# Crystals that contain oxygen screened for a target volume per atom

We search 13 crystals that contain oxygen for one whose volume per atom equals 11.140 Å³ within 0.300 Å³. Each candidate requires a calculation with PET-MAD-S 1.6+D3(BJ), carried out in UPET. The mean atomic mass is already known for each candidate and is listed below.

```
candidate	mean atomic mass (u)
BaCu2O2 (I4_1/amd)	59
Sc2O3 (Fdd2)	28
SiGeN2O (Cc)	29
ZrHf2TiO8 (C222)	52
KAuO2 (Cmcm)	67
Ba2TiPbO6 (Fm-3m)	63
LaYAl2O6 (R32)	38
SiGeN2O (Cm)	29
NaNbO3 (R3m)	33
Zr3HfO8 (P-4m2)	48
SnO2 (I-42d)	50
TiTeO4 (Cmmm)	40
SrHfO3 (Pnma)	63
```

For crystals that contain oxygen, earlier results indicate that a higher mean atomic mass mostly goes with a larger volume per atom, and the choice of candidates is guided by this.

The first candidate is Ba2TiPbO6, and its volume per atom comes out as 14.095 Å³.

Too high. We move to a lower mean atomic mass and take SnO2, whose mean atomic mass is 50 u. The result is 20.905 Å³.

For SnO2, the value moved away from the target, contrary to the rule of thumb. Evidently the mean atomic mass does not decide the outcome alone, and the search goes on. Since the value lies above the target, SiGeN2O (Cc) follows, with its lower mean atomic mass of 29 u. It yields 12.637 Å³.

Since the value lies above the target, Sc2O3 follows, with its lower mean atomic mass of 28 u. It yields 11.006 Å³.

This agrees with the target of 11.140 Å³ within the tolerance, which identifies the crystal sought after four runs.